Target: a volume per atom of 13.05 Å³, tolerance 0.80 Å³, among 12 crystals of space group R-3m that contain chlorine. The calculations use PBEsol in Quantum ESPRESSO and treat one candidate at a time. For every candidate, the mean atomic mass is known in advance:

| candidate | mean atomic mass (u) |
|---|---|
| CsRbSnCl6 | 61.1 |
| CsLaCl4 | 68.9 |
| Ba2SbCl | 108.0 |
| Ba10Br4N5Cl | 89.9 |
| Li4NCl | 12.9 |
| Na2ClF | 25.1 |
| Li5NCl2 | 15.0 |
| K5ICl4 | 46.4 |
| NaClF2 | 24.1 |
| Ca2PCl | 36.6 |
| Ba2PCl | 85.3 |
| Cs4HfPbCl12 | 74.6 |

Earlier results on crystals of space group R-3m that contain chlorine guide the selection. Where the mean atomic mass is higher, the volume per atom is mostly larger as well. The search begins with Na2ClF, whose volume per atom is 17.04 Å³. The result exceeds the target. We move to a lower mean atomic mass and pick Li4NCl (12.9 u), which gives 12.32 Å³. That is within the tolerance, so this crystal is the one sought. The search stops here.